The goal is an in-plane stress of 0.72 GPa for Mg4TeSeS2 (P3m1), give or take 0.10 GPa. The question is what biaxial strain in the (0001) plane gets there. We use PBEsol calculations in VASP 6.6.1 to find out. Runs were possible at a fixed set of settings only. These were -2, -1, +1 and +2 %.

The first run is at -2 %. It gives -1.53 GPa.

It is known that more stretching needs more tensile stress. With the value too low, the search turns to +1 %. The result there is 0.67 GPa.

That is within the tolerance, and the search ends.